At which share of Te replaced by Se does the formation energy of ZnCd3Te4 (Amm2) reach -0.448 eV/atom, within 0.010 eV/atom? Calculations with PBEsol in VASP answer this. Calculations are available only at 0, 25, 50, 75 and 100 %.

Starting at 0 %, the value is -0.372 eV/atom. At the first setting, which lies at one end of those available, the value is too high. It follows that the next candidate is 25 %. This run gives -0.423 eV/atom. The last step went the right way but not far enough, so the next run is at 50 %. It gives -0.455 eV/atom. This is within the tolerance, so the search ends after three runs.

Below, each run appears in the order in which it was made.

```
share replaced (%)	formation energy (eV/atom)
0	-0.372
25	-0.423
50	-0.455
```